Which of 10 crystals that contain aluminium has a minimum direct gap of 3.001 eV, within 0.050 eV? Candidates are calculated one at a time with BLYP+D3 using SIESTA. Each candidate has a known mean nearest-neighbour distance from previous calculations. The table shows these values.

\begin{tabular}{lrr}
\hline
candidate & structure & mean nearest-neighbour distance (Å) \\
\hline
AlIn3N4 & Cm & 2.049 \\
Al2GaPN2 & Cm & 2.007 \\
AlIn3P4 & Cm & 2.503 \\
AlInCu2S4 & I-4 & 2.330 \\
Al2GaAs2P & Cm & 2.438 \\
Al2GaSb2As & I-4m2 & 2.624 \\
AlInCu2Se4 & I-4 & 2.454 \\
Al2GaInO6 & R3 & 1.939 \\
Al3Sb2As & P3m1 & 2.613 \\
AlInCu2Te4 & I-4 & 2.638 \\
\hline
\end{tabular}

The choice of candidate relies on earlier results for crystals that contain aluminium. In those results, the minimum direct gap is mostly smaller where the mean nearest-neighbour distance is larger.

The search starts with AlIn3P4. The result is 0.857 eV. The value falls short of the target. The search moves to a smaller mean nearest-neighbour distance. Al2GaPN2 has 2.007 Å and gives 0.618 eV. The result for Al2GaPN2 moved away from the target, against the rule of thumb. So the mean nearest-neighbour distance is not all that counts. The search goes on. Since the value is too low, the next candidate should have a smaller mean nearest-neighbour distance. We take Al2GaInO6 (1.939 Å) and find 2.987 eV. This crystal reaches 3.001 eV within the tolerance. The search stops here.